Minimum direct gap of Al2GaInSb3As (Pm) as a function of strain along [010] under uniaxial stress

Calculations with r2SCAN in VASP 6.6.1 are used to find the strain along [010] under uniaxial stress at which Al2GaInSb3As (Pm) has a minimum direct gap of 0.36 eV, within 0.01 eV. Runs are possible only at the following settings: -2, -1, 0, +1 and +2 %.

The first run, at 0 %, gives 0.42 eV.

The value exceeds the target. Since the direction is not known from a single run, a second run is made at -2 %, giving 0.36 eV.

The tolerance is met, and the search is concluded after two runs.